The task is to find, among 14 crystals that contain calcium, a crystal with a maximum zone-centre phonon frequency without LO shift of 313.65 cm⁻¹ within 20.00 cm⁻¹. We calculate one candidate after another with PBE, using GPAW 26.7.0. For every candidate, the mean atomic mass is already known. The table shows these values.

```
candidate           mean atomic mass (u)
CaMoGeO6 (P312)                       34
CaF2 (fluorite)                       26
CaMg2Sb2 (P-3m1)                      66
CaPbF4 (R-3m)                         54
K2Ca2AsP (P4mm)                       44
CaS (rock salt)                       36
Ca2TiSnO6 (Pmm2)                      34
Sr2CaO3 (P-3m1)                       44
CaCuF3 (P2/m)                         32
CaMg2N2 (P-3m1)                       23
CaSi (Cmcm)                           34
Ca2HN (P-3m1)                         24
Ca3Mg (Fm-3m)                         36
CaGa2GeTe (P6_3mc)                    76
```

The choice follows a trend from earlier results. In crystals that contain calcium, the maximum zone-centre phonon frequency without LO shift is mostly lower when the mean atomic mass is higher.

We begin the search with CaMg2Sb2. Its maximum zone-centre phonon frequency without LO shift comes out as 240.97 cm⁻¹. Because the result is too low, we move to a lower mean atomic mass and choose CaPbF4 (54 u). Its result is 306.90 cm⁻¹. The result falls within the tolerance, so this is the crystal the search is after.